Share of Si replaced by Sn as a means to set the maximum zone-centre vibration frequency of SiO2 (rutile)

At which share of Si replaced by Sn does the maximum zone-centre vibration frequency of SiO2 (rutile) come to 739.45 cm⁻¹, within 10.00 cm⁻¹? This is answered with PBEsol in VASP 6.6.1. Values can be obtained at 0, 25, 50, 75 and 100 %, but not in between.

At 75 %, the first run gives 797.19 cm⁻¹. The result is too high, but one run cannot show which way to move. A second run at 50 % gives 854.94 cm⁻¹. A straight line through the last two runs reaches the target at about 100 %. The nearest setting available is 100 %. It gives 733.46 cm⁻¹. This meets the target of 739.45 cm⁻¹ within the tolerance. The search is complete.